### Solution: tuning the bulk modulus of CdO (rock salt) through the share of Cd replaced by Ca

Question: for which share of Cd replaced by Ca is the bulk modulus of CdO (rock salt) equal to 122 GPa, within 1 GPa? I settle it with calculations at the PET-OMAD-S level in UPET 0.3.1. Only the following settings can be computed: 0, 25, 50, 75 and 100 %.

The first run, at 25 %, gives 130 GPa. This is too high, and one run does not tell me which way to go, so I try 0 %. It gives 138 GPa. A linear estimate from the last two runs puts the target at about 50 %. I use the nearest setting, 50 %, and obtain 123 GPa. This is within the tolerance, so the search ends here after three runs.